The question is which of 10 crystals of space group P4/mmm has an elastic constant C12 of 98.0 GPa, within 6.0 GPa. The elastic constant C12 is calculated for one candidate at a time with PET-OMAD-S in UPET. The volume per atom of each candidate is known from earlier calculations and is listed below.

```
candidate,volume per atom (Å³)
LuYAl6,18.50
CaTl2Sn,26.53
Ba2TiMoO6,12.76
Cs2CuAsBr6,29.73
Zn2CuAg,13.71
Hf2SiC,15.46
CaPbS2,24.24
ZrHfC2,12.49
LiAgCl2,19.05
Cs2SnPbCl6,34.47
```

Earlier results show a trend for crystals of space group P4/mmm: those with a larger volume per atom mostly have a lower elastic constant C12. Candidates are chosen with this in mind.

The search starts with Cs2CuAsBr6, for which the calculation gives 17.4 GPa. The result lies below the target. Moving to a smaller volume per atom, the next candidate is LiAgCl2 (19.05 Å³), which gives 40.3 GPa. Since the value falls short of the target, the next candidate should have a smaller volume per atom. The calculation for Ba2TiMoO6, whose volume per atom is 12.76 Å³, gives 110.4 GPa. A linear estimate through the last two points indicates a volume per atom of about 13.87 Å³ for the target. The remaining candidate nearest to this is Zn2CuAg, at 13.71 Å³, which gives 101.2 GPa. The result matches the target of 98.0 GPa within the tolerance, so this crystal is the one sought, found after four runs.